One candidate at a time, rev-vdW-DF2 calculations in CP2K 2026.2 give the minimum direct gap of 12 crystals that contain silicon, until one reaches 0.83 eV within 0.20 eV.

Earlier calculations provide the mean nearest-neighbour distances below for the candidates.

```
candidate           mean nearest-neighbour distance (Å)
Si2Sn (Imm2)                                       2.46
MgSiP2 (I-42d)                                     2.33
Ca2SiO4 (I4/mmm)                                   1.95
SiGe2 (Imma)                                       2.44
SiSn (wurtzite)                                    2.63
SiO2 (Fd-3m)                                       1.62
Si3Ge (Imm2)                                       2.38
SiSe2 (Ibam)                                       2.31
SiSn (zinc blende)                                 2.63
Si3Ge7 (R3m)                                       2.44
Si2SnO6 (C2)                                       1.67
SiO2 (P3_221)                                      1.63
```

Earlier results for crystals that contain silicon show that those with a larger mean nearest-neighbour distance mostly have a smaller minimum direct gap, which guides the choice.

The first candidate is SiSn (zinc blende), with a minimum direct gap of 0.45 eV. The value is below the target. A candidate with a smaller mean nearest-neighbour distance, Si2Sn at 2.46 Å, gives 0.76 eV. The result is within tolerance, and the search ends with this crystal after two runs.